We want to know at what biaxial strain in the (110) plane the density of BaCaTi2O6 (Fm-3m) comes to 4.91 g/cm³, give or take 0.01 g/cm³. To find out, we run PBEsol in SIESTA 5.4.2. Runs can only be done at the following settings: 0, +1, +2 and +3 %.

The first setting is +1 %, which gives 5.04 g/cm³.

The result so far is too high. Since stretching a crystal usually lowers its density, the next run uses +2 %, which gives 4.98 g/cm³.

A straight line through the last two runs reaches the target at about +3.2 %. The nearest setting available is +3 %, which gives 4.91 g/cm³.

This value is close enough to the target, and we stop after three runs.